### SiC (R3m): band gap against biaxial strain in the (0001) plane

Exercise: at which biaxial strain in the (0001) plane does the band gap of SiC (R3m) reach 1.470 eV, within 0.020 eV? We answer this with LDA calculations in Quantum ESPRESSO. Consider only 0, +1.2, +2.4 and +3.6 %, since runs at any other setting are not possible here.

At +1.2 %, the calculation yields 1.609 eV. The result exceeds the target. With only one run the direction is unknown, so we calculate at +2.4 % as well and obtain 1.517 eV. We proceed further, to +3.6 %, because the previous step fell short. It gives 1.431 eV. No available setting meets the tolerance. The target 1.470 eV falls between the results for +2.4 % and +3.6 %, which are adjacent settings. The closest result is 1.431 eV, at +3.6 %. A straight line between the two results gives about +3.1 % for the target.